### Searching among crystals of space group I4/mmm that contain iridium for a target density of states near the Fermi level

Goal: find which of 9 crystals of space group I4/mmm that contain iridium has a density of states near the Fermi level of 0.995 states/eV per atom, within 0.040 states/eV per atom. We calculate the density of states near the Fermi level one candidate at a time with PBEsol in Quantum ESPRESSO.

Each candidate's volume per atom is known from previous calculations and listed below.

\begin{tabular}{lr}
\hline
candidate & volume per atom (Å³) \\
\hline
Rh2IrSn & 15.0 \\
CaIr2As2 & 18.7 \\
Co4Ir & 11.3 \\
Cu3Ir & 12.1 \\
BaIr2P2 & 19.5 \\
NiCuIr2 & 12.5 \\
YIr2Si2 & 16.1 \\
Ba2IrO4 & 15.1 \\
Sr2IrO4 & 13.6 \\
\hline
\end{tabular}

The choice is guided by earlier results for crystals of space group I4/mmm that contain iridium, where a larger volume per atom mostly came with a lower density of states near the Fermi level. First candidate: Sr2IrO4, with a density of states near the Fermi level of 0.516 states/eV per atom. Below target. Next is Co4Ir, with a smaller volume per atom (11.3 Å³). Result: 1.295 states/eV per atom. A straight line through the last two results puts the target at a volume per atom of about 12.2 Å³. Of those left, Cu3Ir (12.1 Å³) is closest, and it gives 0.812 states/eV per atom. Search closed after three runs without a hit. Going by the results so far and the rule we used to steer the search, the crystal we want should have a volume per atom between 11.3 Å³ and 12.1 Å³, but none of the remaining candidates falls in that window. The closest was Cu3Ir, at 0.812 states/eV per atom.